The aim here is to find the biaxial strain in the (11-20) plane for which ScAlN2 (R-3m) has a minimum optical phonon frequency of 174 cm⁻¹, to within 2 cm⁻¹. Calculations were carried out with UPET at the PET-OMat-S level. Runs are available at -1, 0, +1 and +2 % and at no other settings.

The initial setting of 0 % results in 206 cm⁻¹.

This is too high, and since a single run does not indicate which direction to take, a second run was performed at -1 %. It gives 212 cm⁻¹.

This moves away from the target. Going in the opposite direction to +1 % yields 191 cm⁻¹.

A straight line through the last two runs reaches the target at about +2.6 %. The nearest available setting is +2 %, which gives 173 cm⁻¹.

This lies within the tolerance, and the search ends here.